### A search over point defects in crystals that contain oxygen for a given change in volume per atom

Among 11 point defects in crystals that contain oxygen, one is sought with a change in volume per atom of -0.926 %, within 0.200 %. Since each change in volume per atom must be calculated with r2SCAN in GPAW 26.7.0, the candidates are taken one by one. The table below lists the distance to the site's neighbours of every candidate, taken from earlier calculations.

| candidate | crystal structure | defect | mean distance to neighbours (Å) |
|---|---|---|---|
| Cu2O | Pn-3m | 25% N | 1.815 |
| MgZnGeO4 | Imma | Au-doped, cell of 28 atoms | 2.277 |
| HfGeSn2O8 | Immm | Al-doped, cell of 24 atoms | 1.962 |
| GeO2 | rutile | 6.25% F | 2.067 |
| MgAlInO4 | Imma | Hg-doped, cell of 28 atoms | 2.250 |
| TaAlO4 | Pbcn | 6.25% Cl | 2.380 |
| BaReO3 | cubic perovskite | 25% Bi | 2.236 |
| LiTaO3 | R-3 | 25% W | 1.988 |
| ZnCuO2 | R3m | 25% In | 2.058 |
| MgO | rock salt | Zn-doped, cell of 32 atoms | 2.130 |
| Zr3GeO8 | I-42m | Ta-doped, cell of 24 atoms | 1.973 |

For point defects in crystals that contain oxygen, earlier results indicate that a larger distance to the site's neighbours mostly goes with a larger change in volume per atom, and the choice of candidates is guided by this. The first candidate is Hg-doped MgAlInO4, and its change in volume per atom comes out as 1.267 %. The value is above the target, which points to a smaller distance to the site's neighbours. Accordingly, GeO2 with 6.25% F (distance to the site's neighbours 2.067 Å) is calculated and gives 3.643 %. This departs from the rule of thumb: GeO2 with 6.25% F lies further from the target. The distance to the site's neighbours is thus not the only factor, and the search proceeds. Since the value lies above the target, Cu2O with 25% N follows, with its smaller distance to the site's neighbours of 1.815 Å. It yields -1.030 %. This agrees with the target of -0.926 % within the tolerance, which identifies the crystal sought after three runs.